The pressure is varied until the density of NaLiMg2F6 (Amm2) equals 3.40 g/cm³ to within 0.02 g/cm³. Each run is a calculation with LDA in SIESTA. Calculations are available only at the following settings: 0, 2.5, 5 and 10 GPa.

The first run, at 0 GPa, gives 3.21 g/cm³.

At this stage the result is too low. It is known that pressure raises the density. The search therefore moves to 5 GPa, where the calculated value is 3.40 g/cm³.

The result matches the target within the tolerance, and the workflow stops after two runs.